GaAlAs2 (P3m1): dependence of the band gap on biaxial strain in the (0001) plane

Target: a band gap of 0.647 eV (tolerance 0.010 eV) for GaAlAs2 (P3m1), adjusted through the biaxial strain in the (0001) plane. Method: PBE, CP2K. All crystal structures were relaxed beforehand with PBEsol. The computed settings are restricted to -0.75, 0, +0.75 and +1.5 %.

A first run was made at 0 %. It gives 0.805 eV. The result lies above the target. A second run at +0.75 %, needed to establish the direction, gives 0.731 eV.

A straight line through the last two runs reaches the target at about +1.60 %. The nearest available setting is +1.5 %, which gives 0.648 eV. This meets the target within the tolerance, so the search terminates.